**Lattice parameter c of Hf2Ga (I4/mcm) and the share of Ga replaced by Al required for a given value**

Calculations with PBE in VASP are carried out at several values of the share of Ga replaced by Al until the lattice parameter c of Hf2Ga (I4/mcm) lies within 0.002 Å of 5.257 Å. Calculations are available at the following settings only: 0, 25, 50, 75 and 100 %.

At 50 %, the starting point, the result is 5.268 Å.
This is too high, and a single run cannot show which way to move, so a second run is made at 25 %. It gives 5.284 Å.
The straight line through the two most recent results meets the target at about 67 %. The nearest possible setting is 75 %, and it gives 5.263 Å.
Linear estimation from the last two runs suggests 89 %. Taking the nearest available setting, 100 %, one obtains 5.258 Å.
This falls within the tolerance of the target, so the search ends.